Setting the biaxial strain in the (111) plane to match a wanted mean nearest-neighbour distance for BaCaTi2O6 (Fm-3m)

The question here is at which biaxial strain in the (111) plane the mean nearest-neighbour distance of BaCaTi2O6 (Fm-3m) reaches 2.1080 Å, within 0.0010 Å. We answer it with r2SCAN calculations in the unnamed plane-wave code. You can choose from -1.5, -0.75, 0, +0.75 and +1.5 %. Other settings cannot be run.

The first run, at 0 %, gives 2.1268 Å.

We know that stretching a crystal usually moves its atoms apart. With the current value too high, the workflow steps to −1.5 % and obtains 2.1077 Å. This meets the target within the tolerance. The search took two runs in total.